Tuning the volume per atom of TiMo3N4 (P2/m) by biaxial strain in the (001) plane

Goal: a volume per atom of 10.591 Å³ for TiMo3N4 (P2/m), within 0.030 Å³, set by biaxial strain in the (001) plane. All runs are r2SCAN calculations in VASP. Permitted settings for the runs are 0, +1.5, +3 and +4.5 %. Intermediate values are not available.

Starting at 0 % gives 9.908 Å³. The value is too low. Since stretching a crystal usually gives it more volume, the next run uses +1.5 %, which gives 10.130 Å³. From a straight line through the last two points, the target lies near +4.6 %. At +4.5 %, the nearest setting, the result is 10.573 Å³. That meets the target within the tolerance. The search stops here after three runs.

Below, the runs appear in the order in which they were made, with their results.

```
strain (%)	volume per atom (Å³)
0	9.908
1.5	10.130
4.5	10.573
```